# Finding the biaxial strain in the (0001) plane that gives Bi (R-3m) the wanted minimum optical phonon frequency

The task is to find the biaxial strain in the (0001) plane that brings the minimum optical phonon frequency of Bi (R-3m) to 67.9 cm⁻¹, within 0.7 cm⁻¹, using PBEsol in VASP 6.6.1. Before guessing, remember that the setting can only be -0.75, 0, +0.75 and +1.5 %, because those are the runs we are able to do.

We start at -0.75 % and get 69.7 cm⁻¹. Look at where we started: an end of the range, and the value was already too high. Only one direction is left, so we go to +0.75 %, which gives 62.1 cm⁻¹. So the target lies between the results at -0.75 % and +0.75 %, and we try 0 %, in between. That gives 66.3 cm⁻¹. So the search ends without a hit. -0.75 % and 0 % are neighbours, and 67.9 cm⁻¹ falls between their results, but neither is within the tolerance. The closer one is 0 %, at 66.3 cm⁻¹. A straight line between the two reaches 67.9 cm⁻¹ at about -0.35 %.